The question is at which biaxial strain in the (0001) plane the volume per atom of GaIn5P6 (P3m1) reaches 23.8 Å³. A tolerance of 0.1 Å³ is allowed. Calculations with PBEsol in Quantum ESPRESSO 7.5 answer it. We can run the calculation at -2, -1, 0, +1 and +2 %, and at no other setting.

The search begins at +1 %. This gives 24.9 Å³. The value so far is too high. We know that stretching a crystal usually gives it more volume. The next setting is therefore −1 %. It gives 24.2 Å³. A linear estimate puts the target at about −2.1 %. The closest setting we can use is −2 %. This yields 23.8 Å³. The result is close enough to 23.8 Å³. No further run is needed.

The next table gives each run from this solution in sequence.

| strain (%) | volume per atom (Å³) |
|---|---|
| 1 | 24.9 |
| −1 | 24.2 |
| −2 | 23.8 |